Setting the mean nearest-neighbour distance of PdTe (rock salt) with the biaxial strain in the (001) plane: a worked example

Which biaxial strain in the (001) plane gives PdTe (rock salt) a mean nearest-neighbour distance of 2.766 Å? We accept any result within 0.001 Å. To find out, we run r2SCAN calculations in VASP. Only the following settings can be chosen for a run: 0, +0.5, +1 and +1.5 %.

First we try 0 %. We obtain 2.785 Å.

The first run sat at one end of the range of settings, and its result came out too high. That leaves settings on one side only. The next run, at +1 %, gives 2.772 Å.

Let us use a straight line through the last two results. It suggests about +1.46 %. The closest setting we can run is +1.5 %. The result there is 2.766 Å.

We have hit the target within the tolerance. The search is over.